**Which share of Al replaced by Sc brings the lattice parameter a of AlN (wurtzite) to a set value?**

Which share of Al replaced by Sc gives AlN (wurtzite) a lattice parameter a of 3.66 Å, to within 0.03 Å? Runs with LDA in CP2K settle the question. For this task, you pick your runs from 0, 16.7, 83.3 and 100 % and from nothing else.

Run one uses 0 % and returns 3.08 Å. The first value is too low, and the setting behind it already lies at the edge of the range. The remaining candidates all lie on one side, and 16.7 % comes next. It yields 3.16 Å. The last step went the right way but not far enough, so the next run goes further, to 100 %. It gives 3.66 Å. The value is within the tolerance, and the search ends after three runs.